**Setting the pressure to hit a target minimum direct gap for AlAs (zinc blende)**

The question was which pressure brings the minimum direct gap of AlAs (zinc blende) to 2.037 eV, give or take 0.010 eV. I answered it with LDA runs in Quantum ESPRESSO. The calculations can only be done at 0, 1, 2 and 3 GPa, so those are the values to pick from.

I began with a run at 0 GPa. It came out at 1.930 eV. Since the first setting sits at the edge of the range and fell short, only one direction is open. I ran 2 GPa next. The result is 2.128 eV. Drawing a straight line through the last two points gives about 1.1 GPa. The closest I could run was 1 GPa, which gave 2.031 eV. This lies within the tolerance of the target. The search took three runs.